Among 13 crystals that contain gallium, one with a band gap of 1.704 eV, within 0.200 eV, is sought. Candidates are calculated one at a time with PBE+D3(BJ) in GPAW. The crystal structures had been relaxed beforehand with PBE.

The candidates and their known mean atomic mass are these:

| candidate | structure | mean atomic mass (u) |
|---|---|---|
| AlGa2SbAs2 | P3m1 | 73.01 |
| Ga6SbPSe4 | C2/m | 73.91 |
| AlGa3Cu4O8 | P-3m1 | 38.65 |
| GaIn2As2P | Imm2 | 80.03 |
| GaIn3As2N2 | Cmm2 | 74.01 |
| GaAlN2 | F-43m | 31.18 |
| GaN | zinc blende | 41.87 |
| Al3Ga3In2N8 | P-4 | 39.49 |
| AlGaN2O8 | C2 | 21.06 |
| AlGaIn2P4 | Pmm2 | 56.28 |
| AlGa2AsN2 | P3m1 | 44.89 |
| BaLiGaF6 | P312 | 36.44 |
| AlGaAsN | P3m1 | 46.41 |

The choice is guided by earlier results for crystals that contain gallium, in which the band gap is mostly smaller where the mean atomic mass is higher.

1. The calculation for AlGaIn2P4, taken first, yields 1.184 eV.
2. The result is too low, which points to a lower mean atomic mass. The next candidate is therefore AlGaAsN, with a mean atomic mass of 46.41 u, and it gives 0.000 eV.
3. Contrary to the rule of thumb, AlGaAsN lies further from the target, which shows that the mean atomic mass does not decide alone. The search continues. Since the result is too low, GaAlN2 is taken next, with its lower mean atomic mass of 31.18 u. It gives 2.642 eV.
4. Drawn through the last two results, a straight line meets the target at a mean atomic mass of about 36.59 u. Nearest among those left is BaLiGaF6, at 36.44 u. It yields 6.119 eV.
5. Against expectation from the mean atomic mass, the result for BaLiGaF6 lies further from the target. Further candidates follow. Since the result lies above the target, the next candidate should have a higher mean atomic mass. The choice is AlGa2AsN2 (44.89 u), giving 0.000 eV.
6. The last two results, joined by a straight line, point to a mean atomic mass of about 42.54 u. Of the remaining crystals, GaN, with 41.87 u, is closest and gives 1.652 eV.

After six runs, GaN gives 1.652 eV and so meets the target.